# Searching crystals that contain platinum for a wanted product of resistivity and mean free path

Using VASP with PBEsol, we calculate the product of resistivity and mean free path of 12 crystals that contain platinum one at a time until one comes within 0.20 ×10⁻¹⁶ Ω m² of 10.58 ×10⁻¹⁶ Ω m². The table below summarizes what earlier calculations give for the Fermi velocity of each candidate.

| candidate | mean Fermi velocity (×10⁵ m/s) |
|---|---|
| FeCoPt (I4mm) | 2.939 |
| Co2NiPt (Pmmm) | 2.899 |
| NbPtRu2 (P4/mmm) | 4.579 |
| PdPt (R-3m) | 3.490 |
| CoNiPt (P3m1) | 3.314 |
| AlCuPt (P3m1) | 6.975 |
| Cu3Pt (Imm2) | 6.214 |
| Li2GaPt (F-43m) | 8.699 |
| Al2Pt (CdI2 type) | 7.094 |
| AlCo2Pt (Pmmm) | 2.308 |
| Pt2Si (I4/mmm) | 10.550 |
| MnNi2Pt (Pmmm) | 2.109 |

Looking at earlier results for crystals that contain platinum, a higher Fermi velocity usually comes with a larger product of resistivity and mean free path. The search makes use of this.

1. Starting with Pt2Si, the calculation gives 10.93 ×10⁻¹⁶ Ω m².
2. Too high, so a lower Fermi velocity is called for. The next choice is Al2Pt, at 7.094 ×10⁵ m/s, and it yields 10.65 ×10⁻¹⁶ Ω m².

It therefore matches the target of 10.58 ×10⁻¹⁶ Ω m², and the search is complete.